The share of In replaced by Ga at which the lattice parameter a of In3AsP2 (P4mm) reaches 4.00 Å, within 0.01 Å, was sought by calculations at the PBE level with the unnamed code. For this search, computations are limited to the settings 0, 33.3, 66.7 and 100 %.

Initially, 100 % was used, and 3.70 Å was obtained.

A value below the target was obtained in the first run, which used a setting at one end of the range. The search is therefore continued on the one remaining side, with 33.3 %. The result is 3.91 Å.

According to a straight line through the last two runs, the target lies at about 5 %. The closest setting available, 0 %, gave 4.00 Å.

With 4.00 Å at 0 %, the target of 4.00 Å is met. The search required three runs.